Using Quantum ESPRESSO with PBEsol, we search for the strain along [11-20] under uniaxial stress giving AlN (wurtzite) an isotopically pure lattice thermal conductivity at 300 K of 296.8 W/(m K), within 2.0 W/(m K). Only the settings 0, +1, +2 and +3 % are available for runs.

The first run, at 0 %, gives 310.2 W/(m K). Starting from an extreme setting left just one direction open once the first value proved too high. Next in line is +1 %, which yields 296.3 W/(m K). This lies within the tolerance of the target, so the search ends after two runs. Exactly 296.8 W/(m K) should lie near +0.96 %, by interpolation between the runs.